Out of 12 crystals of space group I-4m2, I want one whose band gap comes to 1.55 eV within 0.08 eV. The calculations use r2SCAN+D3(BJ) in VASP, and I do them for one candidate at a time. The crystal structures were relaxed beforehand with PBEsol. Known values of the mean atomic mass for all candidates:

| candidate | mean atomic mass (u) |
|---|---|
| Al2Ga2InP5 | 46.31 |
| Al3Sb2N | 56.41 |
| AlCuAg2 | 76.57 |
| Mg4SbNCl2 | 37.99 |
| MgZn2O3 | 33.84 |
| In5SbAs4 | 99.55 |
| Be2Cd3TeS4 | 61.11 |
| Zn5TeS4 | 58.27 |
| Al3Sb2P | 59.24 |
| Al3Sb2As | 66.56 |
| Mg4PNCl2 | 26.64 |
| Al2GaP3 | 36.10 |

Earlier results for crystals of space group I-4m2 show that those with a higher mean atomic mass mostly have a smaller band gap. This relation guides the choice among the candidates. Starting with Al2Ga2InP5, I obtain a band gap of 1.65 eV. That is too high, so the next candidate should have a higher mean atomic mass. I chose Zn5TeS4, whose mean atomic mass is 58.27 u. It gives 1.60 eV. That is within tolerance of the target, so this is the crystal the search was for.